**Selection of a crystal of prescribed volume per atom from crystals of space group Amm2**

The target is a volume per atom of 13.00 Å³ ± 0.80 Å³. Among 12 crystals of space group Amm2, candidates are calculated one by one using LDA (CP2K 2026.2).

Prior values of mean atomic mass for every candidate are given in the table below.

| candidate | mean atomic mass (u) |
|---|---|
| Ca2AlSb | 57.22 |
| Al3InN4 | 31.47 |
| Ca2InSb | 79.18 |
| AlGa3Sb4 | 90.40 |
| Ti5NiSi2B | 40.56 |
| Ca2GaSb | 67.91 |
| Al5In3As8 | 67.42 |
| Al3InSb4 | 85.35 |
| GaIn3BiAs3 | 105.99 |
| ScBN2 | 20.95 |
| ZrTiAl4O10 | 25.44 |
| Al2In2Sb3As | 90.48 |

Candidates are ordered using a trend found earlier for crystals of space group Amm2, in which a higher mean atomic mass mostly goes with a larger volume per atom.

Initial candidate: Ca2GaSb, with 25.99 Å³. This is above the target, so the next candidate has a lower mean atomic mass: ZrTiAl4O10, with a mean atomic mass of 25.44 u. It gives 10.35 Å³. Assuming a straight line through the last two results, the target lies at a mean atomic mass of about 32.64 u. Al3InN4 (31.47 u) is closest and yields 11.37 Å³. The last two points, taken as linear, give a mean atomic mass of about 41.11 u for the target. The nearest remaining candidate, Ti5NiSi2B with 40.56 u, gives 13.09 Å³. The crystal therefore matches the target of 13.00 Å³ within tolerance, after four runs.